### Which strain along [010] under uniaxial stress brings the minimum direct gap of Si7Ge3 (Cm) to a set value

We look for the strain along [010] under uniaxial stress that brings the minimum direct gap of Si7Ge3 (Cm) to 0.740 eV, allowing a deviation of 0.020 eV. The runs are RPBE calculations carried out in SIESTA. All structures had been relaxed with PBE before the properties were calculated with a different method. Calculations are available only at -2.4, -1.6, -0.8 and 0 %, so the answer has to be chosen from among these settings.

The search opens with a run at 0 %, which gives 0.851 eV.

We started at one end of the available settings, and the value there is too high. Only the settings on the opposite side can help, so the next run uses -1.6 % and yields 0.706 eV.

The results at -1.6 % and 0 % lie on either side of the target. A run at -0.8 %, between these settings, gives 0.800 eV.

Since no further setting lies between -1.6 % and -0.8 %, and neither of their results is within the tolerance of the target, no setting satisfies the condition. The closest is -1.6 %, which gives 0.706 eV. Linear interpolation between the two results suggests that 0.740 eV would be met at about -1.31 %.